At which biaxial strain in the (100) plane does the strain normal to the plane of Ge3Sn (P-4m2) reach 0.68 %, within 0.10 %? PBE calculations in Quantum ESPRESSO answer this. Only the settings -2, -1, +1 and +2 % can be computed.

Run one, at +1 %: -0.54 %.

So far the result is too low. Because a crystal that is stretched in a plane usually gets thinner across it, the search moves to -1 %. The result there is 0.62 %. This matches the target within the tolerance. The search ends here, after two runs.